From 9 bismuth-doped crystals, a crystal with a substitution energy of 8.882 eV, within 0.300 eV, is to be found. Candidates are calculated singly with r2SCAN in the unnamed code. The table below lists the distance to the site's neighbours of every candidate, as obtained in earlier calculations.

\begin{tabular}{lrrr}
\hline
candidate & crystal structure & defect & mean distance to neighbours (Å) \\
\hline
Rb2MnS2 & Ibam & Bi-doped, cell of 30 atoms & 2.84 \\
K2GeSnSb2 & P3m1 & Bi-doped, cell of 48 atoms & 2.95 \\
Ti3SnS8 & – & Bi-doped, sheet, cell of 36 atoms & 2.73 \\
Mg2InAgS4 & I-42m & Bi-doped, cell of 40 atoms & 2.77 \\
TiTaCN & R3m & Bi-doped, cell of 52 atoms & 2.33 \\
CoSi2 & fluorite & Bi-doped, cell of 24 atoms & 2.45 \\
MgTe & NiAs type & Bi-doped, cell of 48 atoms & 2.99 \\
La2Sb & I4/mmm & Bi-doped, cell of 30 atoms & 3.44 \\
Mg2ZnO3 & P-3m1 & Bi-doped, cell of 48 atoms & 2.30 \\
\hline
\end{tabular}

Earlier results for bismuth-doped crystals show that those with a larger distance to the site's neighbours mostly have a lower substitution energy. This is used to guide the choice of candidates. Bi-doped Mg2InAgS4 is calculated first, giving 4.681 eV. Since the value is too low, Bi-doped Mg2ZnO3 is calculated next for its smaller distance to the site's neighbours of 2.30 Å. The result is 8.939 eV. This crystal is therefore the one that was sought, and the search ends.